## A target effective hole mass among crystals that contain niobium

This exercise looks for an effective hole mass of 2.50 mₑ, within 0.07 mₑ, among 8 crystals that contain niobium. Candidates are run one after the other with RPBE in GPAW 26.7.0. Before the calculations, each structure was relaxed using PBEsol. Known values of the band gap from earlier calculations are given for all candidates in the table below.

| candidate | structure | band gap (eV) |
|---|---|---|
| TaNbAl2O8 | Cm | 3.695 |
| Nb2PbO6 | R3 | 2.763 |
| LuNbSi2O8 | I-4m2 | 2.898 |
| Sc2TaNbO8 | Cm | 3.414 |
| NbAlSi2O8 | I-4m2 | 3.228 |
| YNbSi2O8 | I-4m2 | 2.797 |
| ScNbSi2O8 | I-4m2 | 3.014 |
| NbAgSO2 | Ima2 | 1.134 |

For crystals that contain niobium, earlier results link a larger band gap to a larger effective hole mass in most cases. The choice of candidates follows this rule.

1. We start with LuNbSi2O8 and obtain an effective hole mass of 3.57 mₑ.
2. The result exceeds the target. We pick a crystal with a smaller band gap, Nb2PbO6 at 2.763 eV, and obtain 2.05 mₑ.
3. We need a higher value and therefore a larger band gap. The next candidate, YNbSi2O8 (2.797 eV), yields 2.53 mₑ.

The result matches the target of 2.50 mₑ, so this is the crystal sought. The search ends after three runs.